Sought here is the strain along [001] under uniaxial stress at which Hf3SnO8 (Amm2) attains a band gap of 2.812 eV, within 0.004 eV, as calculated with PBE in GPAW. At present, runs can be set up at -1.5, -0.75, 0, +0.75 and +1.5 % only.

The search begins at 0 %, which gives 2.858 eV. This is above the target, and one run does not show which way to go, so a second run is made at -1.5 %. It gives 2.893 eV. According to a straight line through the last two runs, about +1.97 % should meet the target. The run at +1.5 %, the closest setting, gives 2.811 eV. This lies within the tolerance, and the search ends here.